We seek, among 14 crystals of space group P4/mmm, a crystal whose mean nearest-neighbour distance equals 2.3203 Å to within 0.0300 Å. Each candidate is computed in turn with PET-MAD-S 1.6 in UPET.

The table below lists the known mean atomic mass of every candidate.

```json
[
  {"candidate": "Sc3AlN4", "mean atomic mass (u)": 27},
  {"candidate": "TaNb2AlW4", "mean atomic mass (u)": 141},
  {"candidate": "GaBiN2", "mean atomic mass (u)": 77},
  {"candidate": "SnSb", "mean atomic mass (u)": 120},
  {"candidate": "Rb2Pb2H5Br", "mean atomic mass (u)": 67},
  {"candidate": "PtRh", "mean atomic mass (u)": 149},
  {"candidate": "ZrNbN2", "mean atomic mass (u)": 53},
  {"candidate": "TaNbSi2", "mean atomic mass (u)": 83},
  {"candidate": "Sc3InN4", "mean atomic mass (u)": 38},
  {"candidate": "Rb2CdPbCl6", "mean atomic mass (u)": 70},
  {"candidate": "HfSnSe4", "mean atomic mass (u)": 102},
  {"candidate": "AlPbS2F", "mean atomic mass (u)": 63},
  {"candidate": "Sr6SnPbO2", "mean atomic mass (u)": 88},
  {"candidate": "Na2CuBiF6", "mean atomic mass (u)": 43}
]
```

Earlier results for crystals of space group P4/mmm indicate that those with a higher mean atomic mass mostly have a larger mean nearest-neighbour distance, which is used to guide the search. We begin with PtRh, obtaining 2.7321 Å. A lower mean atomic mass is needed, and HfSnSe4 (102 u) is calculated next, returning 2.8357 Å. For HfSnSe4, the value departs from the target despite the guidance from mean atomic mass. Other factors evidently matter, and the search goes on. Since the value is too high, Na2CuBiF6 is tried next, having a lower mean atomic mass of 43 u. It yields 2.2631 Å. A straight line through the last two results puts the target at a mean atomic mass of about 49 u. Closest among those left is ZrNbN2 (53 u), which gives 2.2564 Å. The result for ZrNbN2 moved away from the target, against the rule of thumb, so mean atomic mass is not the only factor. The search continues. A higher mean atomic mass is needed, and AlPbS2F (63 u) is calculated next, returning 2.3312 Å. This identifies the crystal sought, which concludes the search.